The question addressed here is at which share of Cd replaced by Zn the density of CdTe (zinc blende) equals 5.79 g/cm³ to within 0.01 g/cm³. Calculations with Stillinger-Weber in LAMMPS are used to answer it. The available runs are restricted to the settings 0, 25, 50, 75 and 100 %.

At 25 %, the first run yields 5.83 g/cm³.

The result lies above the target. To establish the direction, a second calculation is carried out at 0 %, which yields 5.86 g/cm³.

The last two results, joined by a straight line, reach the target at roughly 58 %. At 50 %, the nearest available setting, the result is 5.79 g/cm³.

This meets the target within the tolerance, and the search is concluded.